At which uniaxial strain along z does SrCl2 (fluorite) reach a pressure of −0.50 GPa, within 0.07 GPa? We answer that by running PBEsol calculations in the unnamed code. The runs are limited to -3, -2, -1, -0.5, +0.5, +1, +1.5, +2 and +2.5 %, with nothing in between.

Our first run is at +1 %, and it comes out at −0.37 GPa. The value so far is too high, and we know that stretching a crystal lowers the pressure in it. That points us to +1.5 %, which gives −0.54 GPa. So we're within the tolerance, and that ends the search.